Which of 11 crystals of space group P4/mmm has a band gap of 1.52 eV, within 0.06 eV? The band gap is calculated for one candidate at a time with rSCAN in VASP.

Earlier calculations give the formation energy of every candidate, as set out in the following table.

| candidate | formation energy (eV/atom) |
|---|---|
| Fe2CoNi | -0.0878 |
| TaPbNO2 | -1.7748 |
| ScAlN2 | -1.6682 |
| ScGaN2 | -1.1233 |
| Sn2SeS | -0.4018 |
| Ba2ScNbO6 | -3.3548 |
| Pb2TeS | -0.5014 |
| VPbNO2 | -1.3614 |
| ScNbPb2O6 | -2.4828 |
| ScBN2 | -0.0313 |
| TaAlGe2O6 | -2.1403 |

Among crystals of space group P4/mmm, a higher formation energy has mostly gone with a smaller band gap in earlier results, and the choice is guided by this.

1. The search begins with Pb2TeS, which gives 0.27 eV.
2. The result falls short of the target. The next candidate is therefore ScNbPb2O6, whose formation energy is lower at -2.4828 eV/atom, and it yields 1.73 eV.
3. The straight line through the two most recent results meets the target at a formation energy of about -2.1978 eV/atom. Nearest of the rest is TaAlGe2O6, at -2.1403 eV/atom, with a result of 1.56 eV.

With the target of 1.52 eV met within the tolerance, the search ends here, after three runs, with this crystal.